Searching crystals that contain lead for a target effective hole mass

Which of 14 crystals that contain lead has an effective hole mass of 1.9 mₑ, within 0.1 mₑ? We calculated the effective hole mass with GLLB-SC in GPAW, one candidate at a time. We took the structures from earlier relaxations with rev-vdW-DF2.

For each candidate, the band gap is known from earlier calculations, as shown in the following table.

| candidate | structure | band gap (eV) |
|---|---|---|
| CdPbBr4 | P2/m | 4.216 |
| CdPbTe2 | Pmn2_1 | 1.182 |
| PbBi2Sb2Te7 | P3m1 | 0.522 |
| CdPbCl4 | P2/m | 5.285 |
| CdPbSe2 | R3m | 2.070 |
| Sn2Pb2Se3S | Pm | 1.433 |
| Pb2SO | P-4m2 | 1.109 |
| CaPbCl4 | P4/nmm | 5.642 |
| Ge3PbSe2S2 | Imm2 | 0.713 |
| CdPbSe2 | Pmn2_1 | 0.300 |
| Sn3PbO4 | Cm | 2.551 |
| ZnPbTe2 | P3m1 | 0.585 |
| PbZrO3 | P4mm | 4.273 |
| SnPb3Br8 | P-6m2 | 4.025 |

We guided the choice by a trend seen in earlier results for crystals that contain lead. Those with a larger band gap mostly show a larger effective hole mass. CdPbSe2 (Pmn2_1) was calculated first. It gives 0.2 mₑ. To raise the result, we chose CdPbCl4, whose band gap is larger (5.285 eV). This gives 1.5 mₑ. The result falls short of the target. CaPbCl4, with its larger band gap of 5.642 eV, gives 1.9 mₑ. The result lies within the tolerance. This crystal is the one sought for a target of 1.9 mₑ, found after three runs.